We look for the biaxial strain in the (0001) plane at which TaMoS4 (P-6m2) has a strain normal to the plane of 0.25 %, within 0.05 %, using PBE+D3(BJ) in VASP. Keep in mind that runs can be done only at -2, -1, +1 and +2 %.

Starting at +2 %, we get -0.50 %. Our value is too low. It is known that a crystal that is stretched in a plane usually gets thinner across it. Following that, we try +1 % and obtain -0.25 %.

A straight line through the two latest results hits the target at about -1.0 %. The closest setting is -1 %, with a result of 0.25 %. The result lies within the tolerance, and the search is done after three runs.